The task is to find, among 11 films that contain manganese, a crystal with a maximum atomic spin moment of 4.2 μB within 0.1 μB. We calculate one candidate after another with PBE, using Quantum ESPRESSO. Each candidate's mean nearest-neighbour distance is known from earlier calculations. The values are as follows.

| candidate | crystal structure | film | mean nearest-neighbour distance (Å) |
|---|---|---|---|
| ZrMnInAu(110) | P4mm | 4.9 Å | 2.73 |
| NbMnP2(10-10) | P-3m1 | 11.5 Å | 2.39 |
| MnCoSi(100) | Pnma | 11.4 Å | 2.32 |
| VMnN(110) | I4_1md | 5.6 Å | 1.86 |
| NbMnO4(100) | I-4m2 | 3.9 Å | 1.86 |
| Mn3SbP2(001) | – | 9 Å, Sb at the surface | 2.35 |
| MnCu(11-20) | R-3m | 5.1 Å | 2.51 |
| MnZnTe2(10-10) | P-3m1 | 3.6 Å | 2.81 |
| MnPtSb(110) | half-Heusler | 11.0 Å | 2.64 |
| MnCoSb(110) | half-Heusler | 10.3 Å | 2.47 |
| MnFeNiPd(100) | Ama2 | 8.6 Å | 2.48 |

Earlier results show a trend for films that contain manganese. When their mean nearest-neighbour distance is larger, their maximum atomic spin moment is mostly larger as well, so I let this guide the choice.

We begin the search with ZrMnInAu(110). Its maximum atomic spin moment comes out as 3.4 μB. To raise the result, we look for a crystal with a larger mean nearest-neighbour distance. MnZnTe2(10-10), at 2.81 Å, gives 4.1 μB. This ends the search: MnZnTe2(10-10) gives 4.1 μB, close enough to the target, after two runs.